## Minimum direct gap of crystals that contain oxygen: locating a target value

Among 11 crystals that contain oxygen, we look for one with a minimum direct gap of 2.5 eV, to within 0.2 eV. Candidates are calculated one after another with LDA in CP2K 2026.2. For each candidate, the mean atomic mass is already available:

```
candidate	mean atomic mass (u)
In4SiSnO10 (Amm2)	47.88
Si2CO6 (C222)	18.24
Sc3NO3 (R-3m)	28.12
Mg5ZnO6 (Cmmm)	23.57
TiGeO4 (Cmmm)	30.75
LaAlO3 (P3m1)	42.78
KYSn2O6 (Amm2)	46.14
Sc2O3 (R3m)	27.58
AlClO (Pmmn)	26.14
Ca4Sb2O (I4/mmm)	59.98
MgZnO2 (Pmmn)	30.42
```

Earlier results for crystals that contain oxygen show that those with a higher mean atomic mass mostly have a smaller minimum direct gap. This guides the choice of the next candidate. For AlClO, the first candidate, the calculated minimum direct gap is 6.0 eV. The last result is too high, so the next candidate has a higher mean atomic mass: In4SiSnO10, with 47.88 u. It gives 1.6 eV. From the last two results, a straight line places the target near a mean atomic mass of 43.43 u. Nearest among those left: LaAlO3 (42.78 u). Result: 2.6 eV. The tolerance is met, and the search ends with this crystal.